Target: an electron affinity of 3.395 eV for HgCdTe2 (P3m1), within 0.040 eV. Setting: thickness of a film with (11-20) faces. Method: PBE+D3 in CP2K 2026.2. For this, the options are 4.6, 6.9, 9.2 and 11.5 Å, with nothing outside that list.

The first run, at 9.2 Å, gives 3.984 eV.
The value is too high so far. One run is not enough to tell which direction helps, so we try 11.5 Å next, which gives 4.133 eV.
That step went the wrong way. At 4.6 Å, on the other side, the result is 3.398 eV.
Close enough to 3.395 eV, so no further runs are needed.